Aim: find which of 11 crystals of three elements has a band gap of 1.190 eV, within 0.200 eV. The band gap is calculated with HSE06@PBE in GPAW 26.7.0, one candidate at a time. The crystal structures were relaxed beforehand with PBEsol, a different method.

Known mean atomic mass of the candidates:

```
candidate	structure	mean atomic mass (u)
GeSnF4	C222_1	44.6
YIn3O6	R3	52.9
ZnCd3Te4	P-43m	114.1
HfGeO4	I-4m2	52.5
NbInC2	P6_3mc	57.9
Mg4Ga2O7	P6_3/mmc	26.8
MgNb2O6	P2_12_12	34.0
MgTa2O6	Pmn2_1	53.6
Ge2SeS	R-3m	64.1
NaGaTe2	I4/mcm	87.0
Sr3BiN	Pm-3m	97.2
```

Earlier data on crystals of three elements: mean atomic mass and band gap mostly move in opposite directions. So a higher mean atomic mass points to a smaller band gap. This guides the selection. Mg4Ga2O7 is calculated first. The band gap is 4.102 eV. This is too high. The next choice is Ge2SeS, whose mean atomic mass is higher, at 64.1 u. It gives 0.000 eV. A straight line through the last two results puts the target at a mean atomic mass of about 53.3 u. Closest among those left is MgTa2O6 (53.6 u), which gives 5.058 eV. A straight line through the last two results puts the target at a mean atomic mass of about 61.6 u. Of the candidates left, NbInC2 comes nearest with 57.9 u, and it gives 1.175 eV. It matches 1.190 eV within the tolerance. The search ends with this crystal.